Among 13 films that contain gallium, the goal is a band gap of 0.97 eV, within 0.07 eV. Candidates are calculated individually with PBEsol using the unnamed code. For each candidate we already have the mean nearest-neighbour distance from earlier calculations:

```
candidate          crystal structure    film  mean nearest-neighbour distance (Å)
ScZrGa2Ge2(010)                 Amm2   5.8 Å                               2.7648
GaAlP2(110)                    I-42d   5.8 Å                               2.3380
Li3Al2GaO6(010)                 C2/m  12.8 Å                               1.9132
ScGaN2(10-10)                   R-3m   3.6 Å                               1.9726
Ti2GaPt2Sb(110)                I-42d   4.3 Å                               2.5005
Al4GaSbAs4(11-20)                R3m   4.1 Å                               2.4208
GaP(110)                 zinc blende   9.6 Å                               2.3358
AlGaNi4Re2(100)                 C2/m  10.6 Å                               2.4301
GaIn4Sb3As2(010)                  Cm   4.4 Å                               2.6076
GaInTe2(11-20)                  R-3m   6.3 Å                               2.8013
Zr2Ga(100)                    I4/mcm  13.2 Å                               2.7420
Ti3Ga(0001)                 P6_3/mmc  11.5 Å                               2.7417
AlGa4As4P(010)                    Cm   7.9 Å                               2.3959
```

Among films that contain gallium, the earlier results show a trend: a larger mean nearest-neighbour distance mostly comes with a smaller band gap. This tells us where to look.

For the first calculation I took AlGaNi4Re2(100). The result is 0.00 eV. That falls short, so the next candidate is GaP(110), with a smaller mean nearest-neighbour distance of 2.3358 Å. Its result is 0.86 eV. Since the result is too low, I moved to a crystal with a smaller mean nearest-neighbour distance, namely ScGaN2(10-10) (1.9726 Å), which gives 0.99 eV. That is within tolerance, so this crystal is the answer to the search.